Tuning the volume per atom of Cs2PbO3 (Cmcm) by share of Cs replaced by K

Which share of Cs replaced by K gives Cs2PbO3 (Cmcm) a volume per atom of 21.979 Å³ within 0.200 Å³? Calculations with PBEsol in Quantum ESPRESSO 7.5 answer this. Calculations are available only at 0, 25, 50, 75 and 100 %.

The first run, at 25 %, gives 21.204 Å³.

The result falls short of the target. A run at 0 % shows which way to move, giving 21.956 Å³. This is within the tolerance, so the search ends after two runs.